At which strain along [110] under uniaxial stress does the uniaxial stress of Sn2Pb3Te3Se2 (I4mm) reach −3.6 GPa, within 0.3 GPa? Calculations with PBE in VASP 6.6.1 are used to answer this question. Calculations are available only at the following settings: -3, -1.5, +1.5 and +3 %.

A first calculation at −1.5 % yields −1.7 GPa.

It is well established that more stretching needs more tensile stress. As the current result was too high, the setting −3 % was the sensible next choice, and it returned −3.6 GPa. With this result inside the tolerance, the search is complete after two runs.